This search looks for the biaxial strain in the (100) plane at which the density of GaIn2As2P (Imm2) equals 4.95 g/cm³, with a tolerance of 0.01 g/cm³. The calculations are done with PBE in Quantum ESPRESSO 7.5. Only the settings 0, +0.5, +1 and +1.5 % can be computed.

At +1.5 %, the starting point, the result is 4.91 g/cm³.

It is established that stretching a crystal usually lowers its density. With the value so far too low, the search continues at +0.5 %. The result is 4.98 g/cm³.

The last two runs, joined by a straight line, meet the target near +0.93 %. Of the available settings, +1 % is closest. It gives 4.95 g/cm³.

The target was 4.95 g/cm³. This result is within the tolerance, so no further run is needed.